Using PET-OMAD-S in UPET 0.3.1, we went through 9 crystals that contain tin one candidate at a time, looking for one with a Debye temperature of 369.9 K, within 10.0 K.

The table below gives the mean atomic mass of each candidate, which is known beforehand.

```
candidate             mean atomic mass (u)
ZnSnAs2 (I-42d)                      83.48
GeSn2Pb2 (Imm2)                     144.89
SnO2 (Pa-3)                          50.24
Li2HgSnSe3S (Cm)                     75.27
CaSnBi2 (P4/mmm)                    144.19
Zn2SnPbSb2As2 (Ama2)                106.25
Si8Ge2SnC (C2)                       41.72
PbSnS2 (R-3m)                        97.51
Ba2SnO4 (I4/mmm)                     65.34
```

For crystals that contain tin, earlier results indicate that the Debye temperature is mostly lower where the mean atomic mass is higher. We rely on this when choosing candidates.

Calculating PbSnS2 first, we find a Debye temperature of 226.1 K. To bring the result up, we pick a crystal with a lower mean atomic mass, namely Ba2SnO4 (65.34 u), and obtain 365.8 K. This meets the target of 369.9 K within the tolerance, so the search ends with this crystal.